# Data on ZrHfSe2O2 (Pmm2): lattice parameter a versus pressure

The aim here is to find the pressure at which the lattice parameter a of ZrHfSe2O2 (Pmm2) reaches 3.9280 Å within 0.0050 Å, using vdW-DF-cx calculations in SIESTA. Runs are available at 0, 2.5, 5 and 10 GPa and at no other settings, which means the setting in question can only be one of these.

The initial run is made at 0 GPa and gives 3.9513 Å. It is known that pressure usually shortens the lattice parameters. With the current value too high, this pointed the search toward 5 GPa, and the run there gave 3.9028 Å.

A straight line through the last two runs reaches the target at about 2.4 GPa, so the nearest available setting, 2.5 GPa, is taken next and gives 3.9266 Å. That is close enough to 3.9280 Å to fall within the tolerance, and no further runs were needed.